# Biaxial strain in the (001) plane and the in-plane stress of GeO2 (rutile)

At which biaxial strain in the (001) plane does the in-plane stress of GeO2 (rutile) come to −8.14 GPa, within 0.70 GPa? The question is addressed by calculations with rigid-ion Morse, carried out in LAMMPS 22 Jul 2025. Runs can be carried out at -1.5, -0.75, +0.75 and +1.5 %, and at no other settings.

The search begins at +1.5 %, where the result is 6.81 GPa. As the result is too high and more stretching needs more tensile stress, the search moves to +0.75 %. That run gives 3.58 GPa.

According to a linear estimate from the last two runs, the target lies at about −1.97 %. A run at the nearest available setting, −1.5 %, gives −8.17 GPa. That value is acceptable, and the search is complete.

All calculations made in the course of the search appear in the following table, in chronological order.

<table>
<tr><th>strain (%)</th><th>in-plane stress (GPa)</th></tr>
<tr><td>1.5</td><td>6.81</td></tr>
<tr><td>0.75</td><td>3.58</td></tr>
<tr><td>−1.5</td><td>−8.17</td></tr>
</table>